Biaxial strain in the (001) plane and the density of Sn6SeS5 (Amm2)

This section determines the biaxial strain in the (001) plane at which Sn6SeS5 (Amm2) has a density of 5.593 g/cm³, within 0.010 g/cm³, using rev-vdW-DF2 in VASP. Runs are restricted to -3, -2, -1 and 0 %, and no intermediate settings can be computed.

A first run at 0 % results in 5.350 g/cm³.

So far the value is too low. Since stretching a crystal usually lowers its density, the next setting lies on the side that corrects this, and -1 % gives 5.434 g/cm³.

The last two runs, joined by a straight line, point to about -2.9 %. Taking the nearest setting, -3 %, gives 5.589 g/cm³.

The target of 5.593 g/cm³ is met within the tolerance, and no further runs are needed.